Task: among 12 crystals of space group Cm, find one whose formation energy is -1.281 eV/atom, within 0.070 eV/atom. The formation energy comes from PBEsol calculations in Quantum ESPRESSO, done one at a time.

The mean atomic mass of every candidate is known beforehand:

\begin{tabular}{lr}
\hline
candidate & mean atomic mass (u) \\
\hline
In4AsN3 & 72.0 \\
Na2Li2VInO6 & 26.8 \\
Zr2HfWC4 & 74.1 \\
Al2In2As3P & 67.4 \\
KLiAg6Se4 & 84.1 \\
TiTaNb5N7 & 56.5 \\
Sc3GaInN5 & 38.9 \\
Al2GaSb2N & 63.5 \\
Sn9C & 108.0 \\
In2GeSnO7 & 48.5 \\
Ga3In3AsP5 & 65.3 \\
CoNi2RuSi8 & 41.8 \\
\hline
\end{tabular}

For crystals of space group Cm, earlier results show that the formation energy is mostly higher where the mean atomic mass is higher. This helps in choosing which candidate to try. For a start, CoNi2RuSi8 is taken. Its formation energy is -0.479 eV/atom. The result is above the target. A crystal with a lower mean atomic mass is next, Na2Li2VInO6 at 26.8 u, and it gives -1.944 eV/atom. A straight line through the last two results reaches the target at a mean atomic mass near 33.6 u. Next is Sc3GaInN5, closest at 38.9 u, which gives -1.222 eV/atom. The result meets the target value -1.281 eV/atom. This crystal is the one sought, found after three runs.